The density of Ge7TeSe6 (C2/m) should come to 6.35 g/cm³, within 0.02 g/cm³. Calculations in GPAW 26.7.0 with PBEsol show at which pressure this happens. Runs are possible only at 0, 1.5, 3 and 4.5 GPa.

At 0 GPa, the first result is 5.98 g/cm³. With the value too low, the search turns to 3 GPa, because pressure raises the density. The run gives 6.24 g/cm³. The linear estimate from the last two runs is about 4.3 GPa. We run at 4.5 GPa, the closest available setting, and get 6.35 g/cm³. The value falls within the tolerance. No further run is needed.

This table collects the runs described above and keeps their original order.

```
pressure (GPa)	density (g/cm³)
0	5.98
3	6.24
4.5	6.35
```